## Finding the strain along [001] under uniaxial stress that gives ZnCdSe2 (P-4m2) the phonon-limited electron mobility at 300 K along the stress we want

The question here is at which strain along [001] under uniaxial stress the phonon-limited electron mobility at 300 K along the stress of ZnCdSe2 (P-4m2) reaches 723.29 cm²/(V s), within 0.60 cm²/(V s). We'll answer it with PBEsol calculations in Quantum ESPRESSO. For the mobility, the bands were fitted to HSE06 in VASP, and the electron–phonon couplings come from a GGA in Quantum ESPRESSO. Keep in mind that the choices are -3, -2, -1 and 0 %. We can't do a run at any other setting.

Our first run is at 0 %, and it comes out at 741.75 cm²/(V s).
Too high on the first try, and that was at the end of the range, so there is nothing further in that direction. We go to -2 %, which comes out at 724.74 cm²/(V s).
Right direction, not enough. Next we try -3 %, further along, and get 723.25 cm²/(V s).
This is close enough to 723.29 cm²/(V s), within the tolerance, so the search is done after three runs.
To hit 723.29 cm²/(V s) exactly, interpolation between the runs suggests about -2.97 %.